Screening crystals that contain lutetium for a wanted formation energy

The question for this entry: which of 12 crystals that contain lutetium has a formation energy of -0.92 eV/atom, within 0.10 eV/atom? We calculate the formation energy with r2SCAN in the unnamed code, one candidate at a time. For every candidate we already know the mean atomic mass. It is listed below.

| candidate | structure | mean atomic mass (u) |
|---|---|---|
| LaLuAl2O6 | R32 | 46 |
| Lu2VBiO8 | I-4 | 61 |
| Lu3YNi4Sb4 | P-43m | 111 |
| La6LuSc | Pmm2 | 132 |
| LuScAl2O6 | P-3m1 | 37 |
| NaLuRhSb | P4_222 | 106 |
| LuSi | Cmcm | 102 |
| LuTaN2 | P6_3/mmc | 96 |
| Lu3GaO6 | R-3 | 69 |
| LuYAl2O6 | P4/mmm | 41 |
| Lu2Y2O | P4/mmm | 109 |
| LuScSi2O7 | C2 | 35 |

To pick candidates we lean on earlier results for crystals that contain lutetium: those with a higher mean atomic mass mostly have a higher formation energy.

For LuScAl2O6, the first candidate, the formation energy is -3.54 eV/atom.

Too low. The next candidate is LuSi, with a higher mean atomic mass of 102 u, and it gives -0.86 eV/atom.

This is within the tolerance, so the search ends with this crystal after two runs.